At which share of Ag replaced by Au does the density of La3Ag4Sn4 (Immm) come to 8.64 g/cm³, within 0.10 g/cm³? This question is answered here with PBEsol calculations in SIESTA. Only the settings 0, 25, 50, 75 and 100 % were available for the runs.

The search begins at 0 %, where the result is 8.12 g/cm³. A value below the target was obtained in the first run, which used a setting at one end of the range. The search is therefore continued on the one remaining side, with 50 %. The result is 9.26 g/cm³. Drawing a straight line through the last two results, the target would be reached at about 23 %. The closest setting available is 25 %, and it gives 8.69 g/cm³. This meets the target of 8.64 g/cm³ within the tolerance, which brought the search to an end.